The question is which of 13 crystals of space group R-3m has a minimum direct gap of 3.3 eV, within 0.1 eV. It is answered by calculating the minimum direct gap of the candidates one by one, with HSE06@PBE in GPAW. Before these calculations, the crystal structures had been relaxed with PBE.

The table below gives the known mean atomic mass of all candidates.

| candidate | mean atomic mass (u) |
|---|---|
| K3Au3Sb2 | 119.0 |
| SiGe5N8 | 35.9 |
| KSbS2 | 56.2 |
| NaBiO2 | 66.0 |
| MgCdS2 | 50.2 |
| BP | 20.9 |
| CsAgF2 | 69.7 |
| LiBiO2 | 62.0 |
| KBiO2 | 70.0 |
| LiPO2 | 17.5 |
| Pb4BiSb3O14 | 74.0 |
| LiAlO2 | 16.5 |
| NaBiSe2 | 97.5 |

Among crystals of space group R-3m, a higher mean atomic mass has mostly been found together with a smaller minimum direct gap in earlier results. The search is guided by this rule. First, NaBiO2 is calculated, and a value of 2.8 eV is found. The result lies below the target. For this reason KSbS2 is taken next, as its mean atomic mass is lower (56.2 u). A value of 2.0 eV is obtained. With KSbS2, the search has moved away from the target, contrary to the rule of thumb. Mean atomic mass is thus only a rough guide, and further candidates are tried. A lower mean atomic mass should bring the value up, so SiGe5N8 is chosen, with 35.9 u. Its result is 3.3 eV. The target, 3.3 eV, is met within the tolerance, so the search ends with this crystal after three runs.